Target density among crystals of three elements

The aim was to find which of 12 crystals of three elements had a density of 2.895 g/cm³, within 0.200 g/cm³. The density was calculated for one candidate at a time with PET-OMAD-S in UPET.

The table below lists the known mean atomic mass of each candidate.

| candidate | mean atomic mass (u) |
|---|---|
| Sr2Nb2O7 (Cmc2_1) | 43 |
| CsInS2 (R-3m) | 78 |
| LiGaS2 (R3m) | 35 |
| YRu2Ge2 (I4/mmm) | 87 |
| Ga7P3N4 (R3m) | 46 |
| GaBSb2 (R3m) | 81 |
| Al4InP5 (R3m) | 38 |
| Sr6GaP5 (P6_3/mcm) | 63 |
| Si5Ge6Pb (P-4m2) | 65 |
| Al2SbP (P-4m2) | 52 |
| YAl6Cu6 (Immm) | 49 |
| W2Si3Ge (Cmmm) | 87 |

Earlier results for crystals of three elements showed that those with a higher mean atomic mass mostly had a higher density. This guided the choice of candidates. First, Al2SbP was calculated: 3.513 g/cm³. Since the value exceeded the target, Ga7P3N4, with its lower mean atomic mass of 46 u, was taken next, giving 5.119 g/cm³. Against the rule of thumb, Ga7P3N4 took the result further from the target. The mean atomic mass was clearly not the only factor, and the search continued. Since the value exceeded the target, LiGaS2, with its lower mean atomic mass of 35 u, was taken next, giving 2.976 g/cm³. This crystal met the target within the tolerance, so the search ended here.